This section finds the share of Te replaced by Se at which the volume per atom of Bi2Te3 (R3m) comes to 29.17 Å³, within 0.30 Å³, using calculations with optB86b-vdW in VASP. Calculations are available only at 0, 33.3, 66.7, 83.3 and 100 %.

A first run at 0 % yields 35.13 Å³.

At the first setting, which lies at the edge of the range, the value was too high. The search continues on the only side left, with 66.7 %, and the result is 31.21 Å³.

Going further in the same direction, the next run is at 83.3 %, which gives 30.25 Å³.

The last step went the right way but not far enough, so the next run is at 100 %, further on. It gives 29.24 Å³.

That is close enough to the target of 29.17 Å³, and the search stops here.